## Screening crystals that contain phosphorus by band gap

Goal: find, among 12 crystals that contain phosphorus, a crystal whose band gap is within 0.060 eV of 2.382 eV. The band gap of each candidate is calculated separately with WC in Quantum ESPRESSO. The geometries come from a prior relaxation with PBEsol. Known values of mean atomic mass for all candidates:

| candidate | mean atomic mass (u) |
|---|---|
| AlGa2As2P (I-4m2) | 57.9 |
| GaBP2 (R3m) | 35.6 |
| Ni6Ge2P (P-62m) | 58.7 |
| B6P (R-3m) | 13.7 |
| Ga5As4P (R3m) | 67.9 |
| Al2SbP (R3m) | 51.7 |
| GaInSbP (R3m) | 84.3 |
| GaIn3Sb3P (Pm) | 101.3 |
| LiHgPO4 (Pnma) | 43.2 |
| In7As2P3N2 (Cm) | 76.8 |
| Ga2PN (P3m1) | 46.1 |
| Al7As2P3N2 (Cm) | 32.8 |

Among crystals that contain phosphorus, a higher mean atomic mass has mostly gone with a smaller band gap in earlier results, and the search uses this as a guide. The first candidate is GaBP2, with a band gap of 0.282 eV. Too low. Next is B6P, whose mean atomic mass is lower at 13.7 u. Result: 2.395 eV. The target of 2.382 eV is reached with B6P, at 2.395 eV, after two runs.